Which of 9 crystals that contain copper has a formation energy of -1.9258 eV/atom, within 0.0700 eV/atom? The formation energy is calculated for one candidate at a time with MACE-MPA-0 in MACE 0.3.16.

The table below gives the mean nearest-neighbour distance of each candidate, taken from earlier calculations.

```
candidate	structure	mean nearest-neighbour distance (Å)
CdCu2GeTe4	Ama2	2.6231
ScAlCu2O4	C2/m	1.8947
MgZn2CuO4	Pm	1.9807
YGaCu2O4	P-3m1	1.9347
Zn5CuO6	Cm	1.9922
ScInCu2O4	P-3m1	1.9332
BaNaCuO2	C2/c	2.0899
Cu2AuSb	F-43m	2.8133
TiAlCu2	P4/mmm	2.6012
```

The candidates are crystals that contain copper. In earlier results for such crystals, a larger mean nearest-neighbour distance mostly went with a higher formation energy. This rule guides the search.

Zn5CuO6 goes first and gives -1.3824 eV/atom. The result is above the target, so a crystal with a smaller mean nearest-neighbour distance comes next. This is ScAlCu2O4, with 1.8947 Å. Its result is -2.3049 eV/atom. A straight line through the last two results reaches the target at a mean nearest-neighbour distance near 1.9348 Å. The closest candidate still left is YGaCu2O4 (1.9347 Å), which gives -1.8746 eV/atom. This crystal is the one sought. No further candidates need checking.